Aim: find the share of Sb replaced by Bi at which Sb2S3 (C2/m) has a lattice parameter a of 14.317 Å, within 0.010 Å, using r2SCAN+D3(BJ) in VASP 6.6.1. Runs are possible only at 0, 25, 50, 75 and 100 %.

A first run at 50 % yields 14.437 Å. This is above the target. With a single run the direction is unclear, so 0 % is tried next: 14.313 Å. With this result inside the tolerance, the search is complete. Interpolation between the runs puts exactly 14.317 Å at about 1.6 %.